Among 12 crystals of space group Cm, the one sought has a maximum zone-centre phonon frequency without LO shift of 252 cm⁻¹, allowing 20 cm⁻¹. Its maximum zone-centre phonon frequency without LO shift is obtained candidate by candidate with PET-OMAD-S in UPET.

Earlier calculations give the mean nearest-neighbour distance of each candidate, as listed below.

| candidate | mean nearest-neighbour distance (Å) |
|---|---|
| Sc4GaInN6 | 2.19 |
| InTlN2 | 2.18 |
| ScAl2In3N6 | 1.99 |
| Sc2Nb2CuAu | 2.70 |
| TaVSi2Ge2 | 2.61 |
| Hg6TeSe2S3 | 2.59 |
| B5SbP6 | 1.98 |
| Nb3V3CN5 | 2.09 |
| Na2ZnSnSe3S | 2.54 |
| AlGaIn4N6 | 2.03 |
| TaNb5N6 | 2.19 |
| Si8GeSn3 | 2.42 |

Among crystals of space group Cm, a larger mean nearest-neighbour distance has mostly gone with a lower maximum zone-centre phonon frequency without LO shift in earlier results, and the search uses this to choose. For Na2ZnSnSe3S, the first candidate, the calculation gives 301 cm⁻¹. Too high a value calls for a larger mean nearest-neighbour distance. The candidate TaVSi2Ge2, with 2.61 Å, is calculated next and gives 351 cm⁻¹. The result for TaVSi2Ge2 moved away from the target, against the rule of thumb, so the mean nearest-neighbour distance is not all that counts. With the result too high, Sc2Nb2CuAu is chosen for its larger mean nearest-neighbour distance of 2.70 Å. It returns 254 cm⁻¹. The search ends here, since this crystal meets the target of 252 cm⁻¹.